Which of the 11 films that contain germanium has a minimum direct gap within 0.1 eV of 3.1 eV? I calculated the candidates in turn with PBEsol, using the unnamed plane-wave code.

Listed here is the mean nearest-neighbour distance of each candidate, as obtained in earlier calculations.

| candidate | crystal structure | film | mean nearest-neighbour distance (Å) |
|---|---|---|---|
| CdGeAs2(110) | I-42d | 4.2 Å | 2.42 |
| MgSc2GeO6(010) | P2_1/c | 8.0 Å | 1.91 |
| Ge3TeSeS(11-20) | P3m1 | 7.9 Å | 2.54 |
| MgGeN2(100) | Pna2_1 | 5.5 Å | 1.83 |
| Mg2Ge(110) | antifluorite | 13.5 Å | 2.73 |
| GeSn4Te5(11-20) | R-3m | 4.4 Å | 2.89 |
| SiGeN2O(100) | P2_1 | 19.2 Å | 1.69 |
| Ag2HgGeSe4(100) | I-42m | 14.7 Å | 2.45 |
| GeO2(001) | P4_12_12 | 14.4 Å | 1.73 |
| In2GeTe(110) | I-42d | 4.5 Å | 2.68 |
| Cd2Ge2As3P(110) | – | 8 Å, P at the surface | 2.42 |

Earlier results for films that contain germanium show that those with a larger mean nearest-neighbour distance mostly have a smaller minimum direct gap, and this is used to guide the choice of candidates. Starting with Cd2Ge2As3P(110), the result is 0.8 eV. The value is too low. Moving to a smaller mean nearest-neighbour distance, the next candidate was SiGeN2O(100), with 1.69 Å, and it gave 3.2 eV. This crystal is accordingly the one that was being looked for, and no further candidates need to be examined.